Task: among 14 crystals that contain magnesium, locate one whose electronic permittivity lies within 0.1 of 7.1. Each candidate gets its own r2SCAN calculation in the unnamed code. Before these calculations, another method, PBEsol, relaxes the crystal structures.

For each candidate, the band gap is already known from earlier calculations. The table collects these values.

| candidate | structure | band gap (eV) |
|---|---|---|
| MgScGaSnN4 | Pm | 1.68 |
| MgZnSe2 | P-4m2 | 2.46 |
| MgSiN2 | Pna2_1 | 4.72 |
| Mg3SiGe2P3N3 | P31m | 1.79 |
| MgZnTe2 | P-4m2 | 2.16 |
| Mg3ZnO4 | Cmmm | 4.20 |
| MgZnO2 | R-3m | 3.36 |
| MgZnS2 | P-4m2 | 3.27 |
| MgSiN2 | R-3m | 5.09 |
| MgSiN2 | I-42d | 4.06 |
| Mg3Si2GeP3N3 | P31m | 1.97 |
| MgZnO2 | P-4m2 | 2.51 |
| MgGeN2 | R-3m | 3.01 |
| MgGePN | P3m1 | 1.67 |

Among crystals that contain magnesium, a larger band gap mostly goes with a lower electronic permittivity, according to earlier results. The search uses this to pick candidates. MgSiN2 (I-42d) goes first, with an electronic permittivity of 4.2. That is too low, so we move to a crystal with a smaller band gap: MgGePN, at 1.67 eV. It gives 7.1. That settles it. This crystal is the one sought, found after two runs.